# Searching crystals that contain silicon for a given linear thermal expansion coefficient at 300 K

Which of these 9 crystals that contain silicon reaches a linear thermal expansion coefficient at 300 K of 6.1 ×10⁻⁶/K, within 0.3 ×10⁻⁶/K? Candidates are calculated singly with LDA in VASP. Start from shear modulus, known for each candidate from earlier calculations.

```
candidate	structure	shear modulus (GPa)
Mg2Si	antifluorite	47.52
Mg8Si3Ge	Pm-3m	45.71
NiIrSi4	P4/mmm	54.67
Mg4SiGe	P4/mmm	45.40
NiSi2	fluorite	54.30
Mg8SiGe3	Pm-3m	45.00
HfPtSi	half-Heusler	72.77
SiO2	rutile	220.52
ZrPtSi	half-Heusler	68.91
```

Earlier results for crystals that contain silicon show shear modulus and linear thermal expansion coefficient at 300 K mostly moving in opposite directions: a higher shear modulus, a smaller linear thermal expansion coefficient at 300 K. The next candidate is chosen accordingly.

First, NiSi2. Its linear thermal expansion coefficient at 300 K comes out as 9.7 ×10⁻⁶/K. This is too high, so a crystal with a higher shear modulus comes next: HfPtSi, with a shear modulus of 72.77 GPa. It gives 5.9 ×10⁻⁶/K. This is the one looked for. It agrees with 6.1 ×10⁻⁶/K within the tolerance.